The search covers 11 crystals that contain yttrium, looking for a band gap of 2.223 eV within 0.200 eV, and each candidate is calculated individually with PBEsol in VASP 6.6.1.

Here are the values of mean nearest-neighbour distance for the candidates, all from earlier calculations:

\begin{tabular}{lr}
\hline
candidate & mean nearest-neighbour distance (Å) \\
\hline
YAgF4 (R-3m) & 2.265 \\
La3Lu4YO12 (Pm) & 2.218 \\
Y2AsPO8 (I-4m2) & 1.739 \\
Y4SiO8 (C2/m) & 2.020 \\
Y2ScAl2N5 (R3m) & 2.018 \\
YGa2InN4 (P2/m) & 2.160 \\
YTaO4 (Cmc2\_1) & 1.997 \\
Y2Sc3BN6 (P3m1) & 2.208 \\
Y2ScN3 (Immm) & 2.331 \\
YAgTeS (Pmm2) & 2.641 \\
YAl2InAs4 (P4/mmm) & 2.729 \\
\hline
\end{tabular}

Among crystals that contain yttrium, earlier results indicate that a larger mean nearest-neighbour distance usually goes with a smaller band gap. That trend is used to guide the search.

The search begins with Y4SiO8, for which the band gap is 3.446 eV. The result is too high, so a crystal whose mean nearest-neighbour distance is larger comes next. That is La3Lu4YO12 (2.218 Å), which gives 4.268 eV. The result for La3Lu4YO12 moved away from the target, against the rule of thumb, so the mean nearest-neighbour distance is evidently not all that matters. The search continues regardless. Being too high, this calls for a candidate with a mean nearest-neighbour distance that is larger. YAl2InAs4, at 2.729 Å, gives 0.000 eV. The value falls short, so the next choice is Y2ScN3, whose mean nearest-neighbour distance of 2.331 Å is smaller. Its result is 0.000 eV. Being too low, this calls for a candidate with a mean nearest-neighbour distance that is smaller. YAgF4, at 2.265 Å, gives 2.150 eV. This is the crystal we were looking for, so the search stops here.